Calculations with PET-OMat-S, run in UPET, can tell us at which biaxial strain in the (001) plane the mean nearest-neighbour distance of Si4GeSn3 (Cm) comes to 2.5282 Å, within a tolerance of 0.0020 Å. It helps to keep in mind that the calculations cover just -1.2, 0, +1.2 and +2.4 %, and nothing beyond these settings.

We begin at 0 %, which gives 2.5045 Å.

With the current result too low, physics offers a clear hint: stretching a crystal usually moves its atoms apart. Following that hint, the search moves to +2.4 %, which gives 2.5290 Å. This result is within the tolerance, which brings the search to an end.